The question is which of 11 crystals that contain nitrogen reaches an electronic permittivity of 5.595, to within 0.200. Each candidate is calculated separately with LDA, using VASP. The following table gives the minimum direct gap of the candidates, taken from earlier calculations.

| candidate | structure | minimum direct gap (eV) |
|---|---|---|
| GaN | NiAs type | 2.068 |
| LiSi2N3 | Cmc2_1 | 5.539 |
| GaAl3N4 | P-43m | 3.358 |
| GaAlN2 | P-4m2 | 3.024 |
| InB3N4 | P-43m | 3.413 |
| SiGeSnN4 | P2_1/m | 1.924 |
| YScGaN3 | P3m1 | 1.642 |
| Si2GeN4 | R3m | 2.625 |
| Li3N | P6_3/mmc | 2.099 |
| Zr5SiN8 | I-4 | 1.550 |
| Al5GaN6 | P31m | 3.958 |

To decide which candidate to try, we use what is known about crystals that contain nitrogen. Earlier results show that those with a larger minimum direct gap mostly have a lower electronic permittivity. Starting with GaAlN2, we obtain 5.055. The result is below the target. The next choice is a crystal with a smaller minimum direct gap: Si2GeN4, at 2.625 eV. It gives 5.638. No further crystals need to be checked, because this result is within the tolerance. This crystal is the one that was looked for.